### Worked example: choosing from crystals that contain yttrium by band gap

The task is to find, among 10 crystals that contain yttrium, a crystal whose band gap is 3.34 eV within 0.10 eV. Each candidate is calculated in turn with PBE, using SIESTA. For each candidate the mean nearest-neighbour distance has been calculated before, and the values are listed in the table.

| candidate | mean nearest-neighbour distance (Å) |
|---|---|
| LaYSc2O6 (I-42m) | 2.140 |
| La2YAlO6 (P3m1) | 2.244 |
| YSc4N5 (I4/mmm) | 2.232 |
| YAgSi (P-62m) | 2.791 |
| LiYSi (P-62m) | 2.793 |
| YIn4N5 (R-3m) | 2.385 |
| Ba2YTaO6 (Fm-3m) | 2.235 |
| YSc2Ga2N5 (R-3m) | 2.240 |
| YP (rock salt) | 2.835 |
| YInAu2 (Heusler) | 3.030 |

Earlier results for crystals that contain yttrium show that those with a larger mean nearest-neighbour distance mostly have a smaller band gap. We use this to guide the choice.

For the first candidate, YInAu2, we obtain a band gap of 0.00 eV.

Too low, so a smaller mean nearest-neighbour distance is wanted. We take La2YAlO6 (2.244 Å), which yields 2.52 eV.

To bring the value up, we move to LaYSc2O6, whose mean nearest-neighbour distance of 2.140 Å is smaller. Its result is 3.27 eV.

This is the crystal we were looking for, so the search ends here.